To identify the pressure giving a minimum direct gap of 4.709 eV (tolerance 0.040 eV) for SrSe (rock salt), we performed GLLB-SC calculations in GPAW at several settings. Structural relaxation had been carried out with PBEsol before the present calculations. Runs are available at 0, 2, 4 and 8 GPa and at no other settings.

Starting at 0 GPa, we obtain 4.815 eV. Since the first run was made at an extreme setting and the value obtained was too high, the remaining settings all lie on one side. Of these, 2 GPa is the next, and it gives 4.638 eV. Although the target of 4.709 eV is bracketed by the results for the adjacent settings 0 GPa and 2 GPa, both lie outside the tolerance. Of the two, 2 GPa gives the closer value, 4.638 eV. Linear interpolation suggests that the target would be reached at roughly 1.2 GPa.